We searched 13 crystals of space group R3m that contain phosphorus for a crystal whose density equals 7.2 g/cm³ to within 0.1 g/cm³, calculating one candidate at a time with PBEsol in VASP. The search was guided by the known mean atomic mass of each candidate, given in the table below.

```
candidate  mean atomic mass (u)
Al4InP4N                   36.1
BaTiPCl                    62.9
AuBiPI                    141.0
Ga4InAsP4                  59.3
Sn2AsP                     85.8
GaIn3AsP3                  72.8
InTlPN                     91.0
BaZrPCl                    73.7
GaB4P2N3                   21.7
BaHfPCl                    95.6
In4CdP4S                   72.8
Li2ZnCdP2                  42.3
CdGeBiP                   106.2
```

Earlier results for crystals of space group R3m that contain phosphorus had shown a tendency for those with a higher mean atomic mass to have a higher density as well, and the search made use of this.

For In4CdP4S, the first crystal calculated, the result was 4.8 g/cm³.

The result was too low, so a crystal with a higher mean atomic mass was chosen next: CdGeBiP, with a mean atomic mass of 106.2 u. It gave 7.1 g/cm³.

This crystal was therefore the one sought, and the search ended.